## Searching among crystals that contain vanadium for a chosen maximum atomic spin moment

The target is a maximum atomic spin moment of 0.777 μB, with a tolerance of 0.030 μB, and the candidates are 15 crystals that contain vanadium. Their maximum atomic spin moment is calculated one by one with PBE+D3(BJ) in GPAW.

The volume per atom of each candidate, known from earlier calculations, is listed in the table below.

```
candidate   structure  volume per atom (Å³)
VSbTe4          P-6m2                 26.51
VSn2Se6         P-3m1                 23.33
VSn3Se4S4       P-3m1                 22.41
V3WSe4S4        P-6m2                 18.09
VW3Se4S4        P-6m2                 18.29
Hf3V2Te10       P-3m1                 26.37
ZrVSe2S2         P3m1                 20.30
Nb3VSe4S4       P-3m1                 19.02
VCrS4           P-6m2                 15.94
VSnSe3S          P3m1                 21.64
VWMo2Se8        P-6m2                 19.58
VPt2Te2Se4       C2/m                 21.61
VMoSe4         P2_1/m                 19.77
VAlTe4           P2/m                 25.32
VMo3S8          P-6m2                 17.06
```

Among crystals that contain vanadium, earlier results show that those with a larger volume per atom mostly also have a larger maximum atomic spin moment. This trend guided the choice of candidates.

Starting with VSn3Se4S4, the calculated maximum atomic spin moment is 1.286 μB. As this is above the target, the next candidate is V3WSe4S4, whose volume per atom of 18.09 Å³ is smaller. Its calculation yields 0.777 μB. Since this lies within the tolerance, the crystal in question is the one sought, and the search stops after two runs.